We want a band gap of 2.47 eV for Li2Te (antifluorite), within 0.02 eV. The setting to change is the pressure. All runs are WC calculations in SIESTA. The choice is limited to 0, 1.5, 3 and 4.5 GPa. A run at a setting in between is not possible.

The first run, at 0 GPa, gives 2.83 eV. The first run used the setting at one end of the range, and its result was too high. Only settings on one side remain. The next run uses 1.5 GPa and gives 2.69 eV.

A straight line through the last two runs reaches the target at about 3.9 GPa. The nearest available setting is 4.5 GPa. It gives 2.47 eV. The value matches 2.47 eV within the tolerance, and no further run is needed.